# Which shear strain between [11-20] and [0001] gives the wanted band gap for AlSb (wurtzite)

Question: at which shear strain between [11-20] and [0001] does the band gap of AlSb (wurtzite) come to 1.35 eV, within 0.01 eV? I answer it with G0W0@PBE calculations in ABINIT 10.8.3. All structures had been relaxed with PBE first. Only 0, +1.5, +3 and +4.5 % can be computed, so I stay with those.

I start at 0 %. It gives 1.44 eV.

Since the first run sat at an extreme setting and gave too high a value, only one direction is left to search. The next run used +1.5 %. It gave 1.43 eV.

Still short of the target. I move further, to +3 %: 1.40 eV.

Drawing a straight line through the last two results, I expect the target at about +5.5 %. At +4.5 %, the nearest setting, the result is 1.35 eV.

That is within the tolerance, so I stop here.